### Selecting from films that contain arsenic by ionisation energy

This section searches 12 films that contain arsenic for an ionisation energy of 3.7 eV, within 0.1 eV. Each candidate is calculated in turn with PBEsol in GPAW.

The following table gives the mean nearest-neighbour distance of each candidate. The values come from earlier calculations.

<table>
<tr><th>candidate</th><th>crystal structure</th><th>film</th><th>mean nearest-neighbour distance (Å)</th></tr>
<tr><td>Al5As2P3(100)</td><td>Imm2</td><td>5.9 Å</td><td>2.369</td></tr>
<tr><td>Zn2AsI(11-20)</td><td>P3m1</td><td>6.2 Å</td><td>2.436</td></tr>
<tr><td>BaZnAsF(100)</td><td>P4/nmm</td><td>6.3 Å</td><td>2.496</td></tr>
<tr><td>NaAs(100)</td><td>P2_12_12_1</td><td>5.9 Å</td><td>2.637</td></tr>
<tr><td>In3SbAsP(11-20)</td><td>P3m1</td><td>8.7 Å</td><td>2.604</td></tr>
<tr><td>BaGa2As2(010)</td><td>P2_1/c</td><td>19.7 Å</td><td>2.615</td></tr>
<tr><td>In2AsP(11-20)</td><td>R3m</td><td>6.3 Å</td><td>2.554</td></tr>
<tr><td>Al2Ga2InAs5(11-20)</td><td>R3m</td><td>6.1 Å</td><td>2.471</td></tr>
<tr><td>Al3AsN2(11-20)</td><td>P3m1</td><td>6.5 Å</td><td>1.947</td></tr>
<tr><td>Al2InAsP2(100)</td><td>Imm2</td><td>4.0 Å</td><td>2.358</td></tr>
<tr><td>AlGa2As3(11-20)</td><td>P3m1</td><td>6.0 Å</td><td>2.454</td></tr>
<tr><td>BAs(110)</td><td>zinc blende</td><td>16.9 Å</td><td>2.049</td></tr>
</table>

Within films that contain arsenic, the ionisation energy is mostly lower where the mean nearest-neighbour distance is larger. This rule from earlier results directs the search.

1. Zn2AsI(11-20) is calculated first. It gives 5.4 eV.
2. The value is above the target. The next candidate should have a larger mean nearest-neighbour distance. NaAs(100) has 2.637 Å, and it gives 3.7 eV.

The result matches the target of 3.7 eV within the tolerance. The search ends with this crystal.